Which of 12 point defects in crystals that contain arsenic comes to a change in volume per atom of 1.696 %, within 0.080 %, is found by calculating the candidates one after another with MACE-MPA-0 in MACE 0.3.16. Previous calculations have established the distance to the site's neighbours of every candidate. These values are collected in the following table.

```
candidate    crystal structure                      defect  mean distance to neighbours (Å)
Al2Ga3As5                 Imm2  Si-doped, cell of 30 atoms                            2.418
Al3Ga2SbAs4                R3m  Zn-doped, cell of 30 atoms                            2.486
AlGa3In2As6               P3m1                    16.7% Si                            2.482
Ga2AsP                     R3m  Si-doped, cell of 32 atoms                            2.379
MgSiAs2                  I-42d  Ge-doped, cell of 32 atoms                            2.537
SrGa2As2                  P2/m                    6.25% Zn                            2.522
Al7As5P2                   R3m                    14.3% Ge                            2.510
Al3GaB2As6                  Cm  Zn-doped, cell of 36 atoms                            2.415
Ca3AsCl3                 Pm-3m   S-doped, cell of 28 atoms                            2.723
Ga5SbAs4                    Cm  Te-doped, cell of 30 atoms                            2.730
Al2Ga2InAs5                R3m                      20% Ge                            2.542
FeAs2                     Pnnm   S-doped, cell of 24 atoms                            2.343
```

Among point defects in crystals that contain arsenic, a larger distance to the site's neighbours has mostly gone together with a larger change in volume per atom in earlier results, and the search makes use of this. For SrGa2As2 with 6.25% Zn, tried first, the change in volume per atom is 0.230 %. This is too low, so the next candidate should have a larger distance to the site's neighbours: S-doped Ca3AsCl3, with 2.723 Å. It gives 0.815 %. To bring the value up toward the target, we take Te-doped Ga5SbAs4, with a larger distance to the site's neighbours of 2.730 Å. Its result is 1.743 %. The target of 1.696 % has now been reached closely enough, and this crystal ends the search after three runs.